Among 13 crystals that contain selenium, one was sought whose mean nearest-neighbour distance came to 2.58 Å, to within 0.02 Å. The candidates were calculated one by one with PET-MAD-S 1.6, using UPET.

The values of the mean atomic mass, known in advance for each candidate, are collected below.

```
candidate	structure	mean atomic mass (u)
SnPb5TeSe5	P3m1	140
MgHgSe2	R3m	96
Zn3Cd4Te6Se	Cm	106
ZnPtSe2	C2/m	105
Hg5Te3Se2	R3m	154
WSe3	ReO3 type	105
ZnSnSeS	P4/mmm	74
MgZnSnSe4	Aem2	75
Zn2SeS	R-3m	60
Pd2Sb2TeSe	P2_1	110
CdHg3Se4	P-43m	129
ZnSe	rock salt	72
Zn2Pb4Te5Se	Pm	140
```

In choosing among the candidates, use was made of earlier results for crystals that contain selenium: those with a higher mean atomic mass had mostly shown a larger mean nearest-neighbour distance. A first calculation, for Pd2Sb2TeSe, gave a mean nearest-neighbour distance of 2.68 Å. The value lay above the target. The next candidate therefore had a lower mean atomic mass: MgHgSe2, with 96 u, which gave 2.61 Å. Too high a value led to ZnSnSeS, whose mean atomic mass of 74 u was lower. The calculation gave 2.76 Å. For ZnSnSeS, the value moved away from the target rather than toward it. This showed that the mean atomic mass did not decide everything, and the search was continued. As the value was above the target, Zn2SeS was calculated next, having a lower mean atomic mass, 60 u. It gave 2.58 Å. The crystal examined last was accordingly the one being looked for.